A worked example: share of In replaced by Al and the mean nearest-neighbour distance of In6SbAs4P (Cm)

The task is to find the share of In replaced by Al at which In6SbAs4P (Cm) has a mean nearest-neighbour distance of 2.443 Å. A result within 0.002 Å counts. We use PBEsol in the unnamed code. Our choice is limited to 0, 33.3, 50, 83.3 and 100 %. Any other setting is outside what we can compute.

We begin with a run at 100 %. It returns 2.438 Å.

We started at the extreme setting. The value was too low. So we can only move in one direction, and 83.3 % comes next. It gives 2.450 Å. None of the settings gives a result within the tolerance. The target of 2.443 Å is bracketed by the neighbours 83.3 % and 100 %. Of these, 100 % comes closest, with 2.438 Å. If we join the two results by a straight line, the target sits at about 93 %.